We searched 11 crystals that contain cobalt for one with a density of 9.15 g/cm³, within 0.10 g/cm³. Each candidate was calculated in turn with AM05 in VASP.

Below, the candidates are listed with their known mean atomic mass.

\begin{tabular}{lrr}
\hline
candidate & structure & mean atomic mass (u) \\
\hline
HfCo6Si2Ge4 & P-6m2 & 68 \\
Nb3Co3Si2Ge & P-6 & 65 \\
AlCo & CsCl type & 43 \\
CoNiCu3Pt & P4mm & 84 \\
TaNbGaCo3 & P-6m2 & 87 \\
CoCu3 & R-3m & 62 \\
CoNiC2 & P4/mmm & 35 \\
CoPdGe & P4/nmm & 79 \\
Co2SiGe & P4/mmm & 55 \\
MnCoPd2 & Pmmm & 82 \\
Mn2CoRuGe2 & P-6m2 & 69 \\
\hline
\end{tabular}

The choice of candidates followed a trend from earlier results for crystals that contain cobalt. In these, the mean atomic mass and the density mostly rise together.

The first calculation, for MnCoPd2, gives 10.19 g/cm³. To lower the result, we chose Mn2CoRuGe2, whose mean atomic mass is lower (69 u). This gives 9.16 g/cm³. The result lies within the tolerance. This crystal is the one sought for a target of 9.15 g/cm³, found after two runs.